Finding the strain along [100] under uniaxial stress at which Ta2O5 (Cmmm) attains a chosen volume per atom

Using PBEsol in VASP, I searched for the strain along [100] under uniaxial stress at which the calculated volume per atom of Ta2O5 (Cmmm) equals 14.010 Å³ to within 0.010 Å³. Calculations can be carried out only at the following settings: 0, +1.5, +3 and +4.5 %.

I started the search at +4.5 %, which gave 14.110 Å³.

It is known that stretching a crystal usually gives it more volume. As my value so far was too high, I moved to +3 %, where the calculation gave 14.006 Å³. This is close enough to 14.010 Å³ to fall within the tolerance, so no further runs were needed.